Finding a crystal with a set mean nearest-neighbour distance among crystals of 5 elements

We have 9 crystals of 5 elements and want one with a mean nearest-neighbour distance of 1.8030 Å, allowing 0.0300 Å. Calculations with PBE in the unnamed plane-wave code are made for one candidate at a time. Each candidate's mean atomic mass is already available. The table below collects these values.

```
candidate	mean atomic mass (u)
NaLiMgMn3O8 (R3m)	25
Zn3HgTe2SeS (Cm)	95
YCd4SbS2O2 (P4/mmm)	76
Zr4Pd3PtSiGe3 (Pm)	94
Cd4SiGeSn2O12 (R-3)	49
Al4Ga4SiGe3O20 (P1)	30
K2La2ZrSn3O12 (I4mm)	50
Cs4NbBiBr4Cl8 (C2/m)	80
Co2PdPtSi3Ge (Pm)	72
```

Earlier results for crystals of 5 elements show that those with a higher mean atomic mass mostly have a larger mean nearest-neighbour distance. We use this to guide the choice. Starting with K2La2ZrSn3O12, we obtain 2.2096 Å. Too high, then, and so the next candidate should have a lower mean atomic mass. We take Al4Ga4SiGe3O20 (30 u) and find 1.7875 Å. This value is within the tolerance, so this crystal is the one we wanted.